At which share of Li replaced by Na does the lattice parameter b of LiLuRhSb (F-43m) come to 4.591 Å? We accept results within 0.007 Å. The calculations use PBEsol in the unnamed code. The runs are limited to 0, 33.3, 66.7 and 100 %.

We begin with a run at 66.7 %. It gives 4.671 Å. The result is too high. One run is not enough to show the direction. So we also run at 0 %, which gives 4.586 Å.

So the target of 4.591 Å is met within the tolerance. It took two runs. An interpolation between the runs puts the exact value of 4.591 Å at about 3.9 %.